InP (wurtzite): pressure needed for a given density

The pressure is sought at which the density of InP (wurtzite) comes to 4.62 g/cm³, to within 0.01 g/cm³. Runs use PBE with VASP 6.6.1. The entries for this crystal cover 0, 0.5, 1 and 1.5 GPa and no other settings.

Starting at 0 GPa, the run gives 4.58 g/cm³. The value so far is too low. Since pressure raises the density, the next run uses 1 GPa, which gives 4.65 g/cm³. By linear estimate from the last two runs, the target lies near 0.57 GPa. The run at 0.5 GPa, the closest setting available, gives 4.62 g/cm³. This value is close enough to 4.62 g/cm³, so no further runs are needed. Total: three runs.

The table below gives every run in the order it was made.

| pressure (GPa) | density (g/cm³) |
|---|---|
| 0 | 4.58 |
| 1 | 4.65 |
| 0.5 | 4.62 |